Task: find the pressure that gives InCuSnO4 (Pmc2_1) a change in volume per atom of -2.30 %, within 0.30 %. The answer comes from MACE-MPA-0 calculations done in MACE. The search is limited to the settings 2.5, 5, 7.5 and 10 GPa, since runs are possible there and nowhere else.

A first run at 7.5 GPa gives -5.99 %. Too low so far. To learn the direction, a second run is made at 5 GPa, giving -4.28 %. A straight line through the last two runs reaches the target at about 2.1 GPa. The nearest available setting is 2.5 GPa, which gives -2.30 %. This meets the target. At 2.5 GPa the value is -2.30 %, close enough to -2.30 %. It took three runs.